## Matching a transverse speed of sound within crystals of space group C2/m that contain sulfur

We search 9 crystals of space group C2/m that contain sulfur for a transverse speed of sound of 1.881 km/s within 0.050 km/s, running PET-OMAD-S in UPET for one candidate after another.

The table below lists the known mean atomic mass for every candidate.

\begin{tabular}{lr}
\hline
candidate & mean atomic mass (u) \\
\hline
SnPb5Se2S4 & 120 \\
Ca2Mg4Te3S3 & 55 \\
Na3Sc2InS6 & 39 \\
Pb10SeS9 & 122 \\
La4SeSO4 & 73 \\
YTlTeS & 113 \\
NaLi2Y3S6 & 41 \\
Ag2SbPS4 & 62 \\
NaTlSb2S4 & 75 \\
\hline
\end{tabular}

Among crystals of space group C2/m that contain sulfur, a higher mean atomic mass has mostly gone with a lower transverse speed of sound in earlier results. The search uses this to pick candidates. Starting with NaLi2Y3S6, we obtain a transverse speed of sound of 2.944 km/s. Above the target, so the search turns to a higher mean atomic mass. YTlTeS, at 113 u, yields 1.853 km/s. This is the crystal the search was looking for.